The share of S replaced by Te at which NbWS4 (single layer) attains a prescribed lattice parameter b

The share of S replaced by Te is varied until the lattice parameter b of NbWS4 (single layer) lies within 0.0300 Å of 5.8210 Å. The lattice parameter b is obtained with PBEsol in GPAW. Only the settings 0, 25, 50, 75 and 100 % are available for calculation.

Run 1 is at 75 % and gives 6.0130 Å. The value lies too high. To find which way to go, the next run is at 100 %, and it gives 6.1126 Å. Drawing a straight line through the last two runs gives about 27 %. At 25 %, the nearest available setting, the result is 5.7470 Å. The last two runs, joined by a straight line, point to about 40 %. The closest available setting, 50 %, gives 5.8209 Å. This result matches the target of 5.8210 Å within the tolerance. The search ends here, after four runs.

All runs described above are collected in the following table in chronological order.

| share replaced (%) | b (Å) |
|---|---|
| 75 | 6.0130 |
| 100 | 6.1126 |
| 25 | 5.7470 |
| 50 | 5.8209 |